Worked problem: a target minimum direct gap among crystals of space group P3m1

The task is to find, among 10 crystals of space group P3m1, one with a minimum direct gap of 1.01 eV within 0.20 eV. Each candidate is calculated in turn with LDA in GPAW. All structures come from an earlier relaxation with r2SCAN, a different method.

For all candidates, the mean atomic mass is given below:

| candidate | mean atomic mass (u) |
|---|---|
| ZnCdSeS | 72 |
| TiSi5C6 | 22 |
| Zn3Te2Se | 88 |
| InAlSb2 | 96 |
| Si3CO8 | 19 |
| ZrSi3O8 | 25 |
| LaAlO3 | 43 |
| AlGeP | 44 |
| ZrSi5C6 | 25 |
| AlGaSbP | 62 |

Since earlier results for crystals of space group P3m1 mostly pair a higher mean atomic mass with a smaller minimum direct gap, this trend directs the search.

Candidate one, ZnCdSeS, has a minimum direct gap of 0.54 eV. Too low. Next is AlGeP, chosen for its lower mean atomic mass of 44 u, and it gives 0.98 eV. Since this result meets the target within the tolerance, this crystal is the answer.